The task was to find which of 10 crystals with the zinc-blende structure had a width of the top valence band of 3.1 eV, within 0.1 eV. The width of the top valence band was calculated with PBE in the unnamed plane-wave code for one candidate at a time. For each candidate, the volume per atom was available from previous calculations. These values are listed here.

| candidate | volume per atom (Å³) |
|---|---|
| CuCl | 19.9 |
| CdTe | 36.2 |
| BeSe | 17.4 |
| ZnTe | 29.5 |
| NaCl | 30.6 |
| CdS | 26.0 |
| CdSe | 29.7 |
| GaN | 11.8 |
| KCl | 44.1 |
| BaS | 43.5 |

Previous results for crystals with the zinc-blende structure pointed to a smaller width of the top valence band in those with a larger volume per atom, and this served as the guide for the search.

We started with KCl, which gave 0.0 eV. The value fell short of the target, so the search turned to a crystal with a smaller volume per atom, BeSe at 17.4 Å³. The result was 3.2 eV. That result matched 3.1 eV within the tolerance, so the search stopped after two runs.